At what biaxial strain in the (0001) plane does the effective hole mass of Mg2SiGeO6 (R3) come to 2.09 mₑ, within 0.08 mₑ? Calculations with r2SCAN+D3(BJ) in VASP provide the answer. Before these calculations, I relaxed the crystal structures with PBEsol. I could run the calculations only at the following settings: -3.6, -2.4, -1.2 and 0 %.

At -3.6 %, the first calculation yielded 1.55 mₑ. Since the first result, taken at the outermost setting, was too low, only one direction was left to explore. The next run used -1.2 % and returned 1.85 mₑ. The last two runs, joined by a straight line, point to about +0.7 %. I therefore calculated at 0 % and obtained 2.24 mₑ. The search ended without a match. The target of 2.09 mₑ falls between the results for the neighbouring settings -1.2 % and 0 %, but both lie outside the tolerance. I report 0 % as the closest, at 2.24 mₑ, and linear interpolation places the target near -0.5 %.